### Finding the share of Ni replaced by Pd that gives Ni3C (R-3c) a chosen density

We want to find the share of Ni replaced by Pd at which Ni3C (R-3c) has a density of 10.22 g/cm³, give or take 0.10 g/cm³. To do so, we run calculations with PET-OMat-S in UPET 0.3.1. It helps to keep in mind that the calculations cover just 0, 16.7, 50, 83.3 and 100 %, and nothing beyond these settings.

A first calculation at 16.7 % yields 8.43 g/cm³.

The value is below the target, but from one run we cannot yet tell which way the setting should change. A second run at 50 % gives 9.27 g/cm³.

Following a straight line through the latest two runs leads to roughly 88 %. At 83.3 %, the closest setting, the value is 9.93 g/cm³.

The last two points, joined by a straight line, suggest about 98 %. So the next run is at 100 %, the nearest setting, with a result of 10.25 g/cm³.

The target of 10.22 g/cm³ has now been reached closely enough, and the search finishes after four runs.

Here are the same runs again, set out in a table in the sequence in which they were done.

```
share replaced (%)  density (g/cm³)
16.7                           8.43
50                             9.27
83.3                           9.93
100                           10.25
```